Which strain along [11-20] under uniaxial stress gives Mg2GeSnO6 (R3) the right volume per atom

At which strain along [11-20] under uniaxial stress does Mg2GeSnO6 (R3) reach a volume per atom of 10.859 Å³, within 0.007 Å³? We answer that by running SevenNet-0 calculations in SevenNet 0.13.0. The runs are limited to -1, 0, +1 and +2 %, with nothing in between.

Our first run is at 0 %, and it comes out at 10.901 Å³.

The value so far is too high, and we know that stretching a crystal usually gives it more volume. That points us to -1 %, which gives 10.860 Å³. This result meets the target within the tolerance, and with two runs made, we're finished.